**Tuning the volume per atom of WMo3S8 (Pmm2) through the biaxial strain in the (010) plane**

Which biaxial strain in the (010) plane puts the volume per atom of WMo3S8 (Pmm2) at 18.318 Å³, allowing 0.060 Å³ either way? Runs with rev-vdW-DF2 in Quantum ESPRESSO 7.5 provide the answer. Runs were possible at a fixed set of values, namely 0, +1, +2 and +3 %.

A first run at 0 % returns 17.923 Å³. A known effect guides the next step: stretching a crystal usually gives it more volume. The value so far is too low. So the search moves to +1 %. That run gives 18.209 Å³. Right direction, not far enough. The search continues at +3 %, which yields 18.790 Å³. The target lies between the results at +1 % and +3 %. So the next run is at +2 %, between the two. It gives 18.498 Å³. The search ends without a match. Settings +1 % and +2 % are neighbours, and the target of 18.318 Å³ lies between their results. Neither result is within the tolerance, though. The closer of the two is +1 %, at 18.209 Å³. A straight line between them would reach the target at about +1.4 %.